The task is to find the share of Nb replaced by Ta at which Nb3W3C5 (Cm) has a formation energy of −0.3083 eV/atom, within 0.0005 eV/atom. The runs use PET-OMAD-S in UPET. The calculations can be done at 0, 33.3, 66.7 and 100 % and at no other setting.

The first run is at 33.3 %. It gives −0.3111 eV/atom. Too low. A single run cannot tell which way to go. The next run is at 100 %: −0.3186 eV/atom. A straight line through the last two runs reaches the target at about 8 %. The nearest available setting is 0 %. It gives −0.3085 eV/atom. That meets the tolerance, and the search stops after three runs.